This memo reports a search for the biaxial strain in the (11-20) plane at which HfMo2N3 (P6_3/mmc) has a mean nearest-neighbour distance of 2.214 Å, to within 0.002 Å. All runs use r2SCAN in VASP. Runs are available only at 0, +1, +2 and +3 %.

Run 1 was made at +2 % and gave 2.223 Å. At this stage the value is too high. Given that stretching a crystal usually moves its atoms apart, 0 % is the setting to try. It returns 2.203 Å. Drawing a straight line through the last two results puts the target near +1.1 %. At +1 %, the nearest setting available, the result is 2.213 Å. Since this is within tolerance, the search ends after three runs.

Run log, in chronological order:

| strain (%) | mean nearest-neighbour distance (Å) |
|---|---|
| 2 | 2.223 |
| 0 | 2.203 |
| 1 | 2.213 |